Problem: at which biaxial strain in the (001) plane does the minimum direct gap of ScGa3O6 (Cm) reach 2.891 eV, to within 0.020 eV? We answer this with PBEsol calculations in Quantum ESPRESSO. Keep in mind that calculations are available only at -3.6, -2.4, -1.2 and 0 %, so the answer has to be one of these settings.

The first run, at 0 %, gives 2.727 eV. A value that is too low at an extreme setting leaves only one direction open. Accordingly, -2.4 % was examined next, and it gave 3.024 eV. A straight line through the last two runs reaches the target at about -1.3 %. The nearest available setting is -1.2 %, which gives 2.894 eV. The result lies within the tolerance, and we are done.

To close, the table shows all runs in the order in which they were made.

```
strain (%)  minimum direct gap (eV)
0                             2.727
-2.4                          3.024
-1.2                          2.894
```